## Searching among crystals that contain cadmium for a chosen maximum zone-centre phonon frequency without LO shift

Here we search 10 crystals that contain cadmium for a maximum zone-centre phonon frequency without LO shift of 549.6 cm⁻¹, allowing 20.0 cm⁻¹. The calculations use PET-OMat-S in UPET 0.3.1 and treat one candidate at a time.

We already know the mean atomic mass of each crystal, and the table gives these values.

```
candidate    structure  mean atomic mass (u)
Zn3Cd2CuO6        P3m1                    48
ZnCdSe2           P3m1                    84
Sr3CdFe2O6        C2/m                    49
CdAg         CsCl type                   110
Cd2Hg6Se3S5       P3m1                   114
Cd3PbTe2Se2        R3m                   120
BeCd5Te4Se2       P3m1                   103
Cd2SiSnP4          I-4                    62
Cd6PbS7            R3m                    79
MgCdHg3Se5        Imm2                   113
```

The choice is guided by what earlier results show for crystals that contain cadmium. Within this group, a higher mean atomic mass mostly comes with a lower maximum zone-centre phonon frequency without LO shift. We begin with CdAg, which gives 121.6 cm⁻¹. This is too low, so we turn to a crystal with a lower mean atomic mass: Zn3Cd2CuO6, whose mean atomic mass is 48 u. It gives 538.4 cm⁻¹. Since this falls within the tolerance, this crystal is the answer, found after two runs.